The task is to find the biaxial strain in the (001) plane at which the mean nearest-neighbour distance of NaH (rock salt) reaches 2.36 Å, within 0.01 Å. Each run is a PBEsol calculation in Quantum ESPRESSO 7.5. Calculations can be performed at -2.25, -1.5, -0.75 and 0 % only.

The first run, at 0 %, gives 2.40 Å. The result is too high, and because stretching a crystal usually moves its atoms apart, the search moves to −0.75 %. This run gives 2.38 Å. The linear estimate from the last two runs is about −1.50 %. The run at −1.5 %, the closest available setting, gives 2.36 Å. That lies within the tolerance, which ends the search.

The table below lists all runs described above, in the order in which they were made.

```
strain (%)	mean nearest-neighbour distance (Å)
0	2.40
-0.75	2.38
-1.5	2.36
```